### Finding the biaxial strain in the (001) plane that gives GeO2 (rutile) a target minimum direct gap

We want the minimum direct gap of GeO2 (rutile) to come to 3.51 eV, give or take 0.02 eV, and we look for the biaxial strain in the (001) plane that does this. Each run is a G0W0@PBE calculation in VASP. Before these calculations, the structures had been relaxed with PBE, which is not the method used for the values here. Only -3, -2, -1 and 0 % can be chosen as settings for a run.

We begin with -2 %, which gives 3.36 eV.
The result falls short of the target. To see which way to go, we make a second run at 0 %, giving 3.11 eV.
From the last two runs, a straight line suggests -3.2 %. We take the nearest available setting, -3 %, and obtain 3.51 eV.
With this, we are within the tolerance of the target, and no further runs are needed.